# Finding the share of Pt replaced by Au at which Pt2SnBi (P-6m2) attains a chosen lattice parameter a

This section concerns the share of Pt replaced by Au needed for the lattice parameter a of Pt2SnBi (P-6m2) to reach 4.4672 Å, within a tolerance of 0.0100 Å. I ran PBE calculations in VASP at successive settings. Calculations can be carried out only at the following settings: 0, 25, 50, 75 and 100 %.

I began at 100 % and obtained 4.5435 Å. Starting from an extreme setting gave a value that was too high. With every remaining setting on one side, 75 % was tried next, and the result was 4.4676 Å. This lies within the tolerance around the target of 4.4672 Å, so I ended the search after two runs.